### Screening of crystals that contain magnesium for a chosen formation energy

This section looks among 11 crystals that contain magnesium for one whose formation energy lies within 0.0800 eV/atom of −1.0297 eV/atom. Each candidate was calculated in turn with MACE-MPA-0 in MACE.

Earlier calculations provide the following values of the volume per atom for the candidates.

```
candidate            volume per atom (Å³)
Mg2Zn2CdO5 (R3m)                    13.17
Mg2HgSe2S (Imm2)                    27.15
MgZn3Te2Se2 (Pm)                    27.62
MgSO4 (Cmcm)                        11.48
Mg2CuO3 (P-3m1)                      9.73
LiMgBO3 (C2/c)                       9.48
MgPtO2 (R-3m)                       11.85
Mg2SiPb (P6_3/mmc)                  25.73
Mg2Cu (P6_222)                      18.27
Mg3SiO (Pm-3m)                      15.44
MgZn2CdSi2O8 (C2/m)                 10.58
```

Earlier results for crystals that contain magnesium show that those with a larger volume per atom mostly have a higher formation energy, and I used this to guide the choice.

I began with MgPtO2, which gave −1.6153 eV/atom.

To bring the value up, I chose Mg3SiO, whose volume per atom is larger at 15.44 Å³. Its result was −1.0298 eV/atom.

That places the crystal within the tolerance, and the search among the candidates ended there.